Goal: find the biaxial strain in the (010) plane at which GaInS3 (Cmc2_1) has a band gap of 2.30 eV, within 0.02 eV. We use MS-B86bl calculations in VASP. Structure relaxation was done with r2SCAN+D3(BJ) prior to the calculations listed here. The data set covers -1.5, -0.75, 0, +0.75 and +1.5 % and no other settings.

The first run, at -1.5 %, gives 2.41 eV. At the end setting of the first run, the value was too high. So the search can only move one way. 0 % comes next, with a result of 2.21 eV. By a straight line through the last two points, the target lies at about -0.67 %. Nearest setting: -0.75 %. Result: 2.31 eV. This matches the target of 2.30 eV within the tolerance. The search stops after three runs.